# Finding the share of Ag replaced by Au that gives Na2Ag2TeSe (P4mm) a prescribed density

Calculations with r2SCAN in the unnamed plane-wave code are used to determine the share of Ag replaced by Au at which the density of Na2Ag2TeSe (P4mm) equals 7.75 g/cm³, within 0.10 g/cm³. The settings at which a calculation may be performed are restricted to 0, 25, 50, 75 and 100 %.

A first run is made at 25 %, and a value of 6.02 g/cm³ is obtained. This is too low, and from a single run the direction of the next step cannot be known. A second run is therefore made at 50 %, giving 6.57 g/cm³. Since the last step did not go far enough, 100 % is tried next, in the same direction. The result is 7.68 g/cm³. This value is accepted, as it lies within the tolerance of the target.